Matching a wanted mean nearest-neighbour distance across crystals with the Heusler structure

Which of 13 crystals with the Heusler structure has a mean nearest-neighbour distance of 2.728 Å, within 0.010 Å? We calculate the mean nearest-neighbour distance for one candidate at a time, with SevenNet-0 in SevenNet 0.13.0. The table gives the known mean atomic mass of each candidate.

| candidate | mean atomic mass (u) |
|---|---|
| Ni2AuSn | 108.27 |
| LiLu2Pt | 137.99 |
| FeCo2Ge | 61.59 |
| MgCo2Si | 42.56 |
| Co2ReSi | 83.04 |
| TiNi2B | 44.02 |
| MnGaCo2 | 60.63 |
| RuWMo2 | 119.20 |
| MnNi2Sn | 72.76 |
| MnGaNi2 | 60.51 |
| MnAlNi2 | 49.83 |
| MnInNi2 | 71.79 |
| NbMnRu2 | 87.50 |

Earlier data on crystals with the Heusler structure show a trend. Those with a higher mean atomic mass mostly also have a larger mean nearest-neighbour distance. We let this trend guide the search.

MgCo2Si goes first. It gives 2.473 Å. Below the target. Next comes NbMnRu2, with a higher mean atomic mass of 87.50 u. It gives 2.691 Å. The result lies below the target. The next candidate needs a higher mean atomic mass. We take Ni2AuSn (108.27 u) and get 2.687 Å. Here the guide does not hold. Ni2AuSn moves away from the target, so the mean atomic mass is not the whole story. We go on. We need a higher value, so we move to a higher mean atomic mass. RuWMo2 has 119.20 u and gives 2.723 Å. That matches the target of 2.728 Å, and we stop here after four runs.